**Density among crystals that contain germanium**

Goal: among 11 crystals that contain germanium, find one with a density of 10.09 g/cm³, within 0.20 g/cm³. Density is calculated one candidate at a time with PBE in GPAW. The table lists the known mean atomic mass of each candidate.

| candidate | structure | mean atomic mass (u) |
|---|---|---|
| Cs2Ge2Br3Cl3 | P-4m2 | 75.7 |
| Ge3SnO8 | Immm | 38.7 |
| Li18Si7Ge | P3m1 | 15.2 |
| InNi2Ge | Heusler | 76.2 |
| Co2SiGe | C2/m | 54.6 |
| ZrTaGe2 | R-3m | 104.4 |
| Li2MgSiGe2 | R3m | 35.3 |
| Si2GeN4 | Cc | 26.4 |
| GeSnSe2 | Pm | 87.3 |
| HfGeSnC | Pmm2 | 95.5 |
| ZrPtGe | half-Heusler | 119.6 |

The choice follows a trend seen before in crystals that contain germanium. A higher mean atomic mass there mostly means a higher density. First candidate: GeSnSe2. Density: 5.48 g/cm³. The result is below target, so ZrTaGe2, with a higher mean atomic mass of 104.4 u, is next. It gives 9.00 g/cm³. The last two points, joined by a straight line, reach the target at mean atomic mass ≈ 109.7 u. Next ZrPtGe (119.6 u): 10.02 g/cm³. The result is close enough to 10.09 g/cm³, so this crystal is the one. Search finished.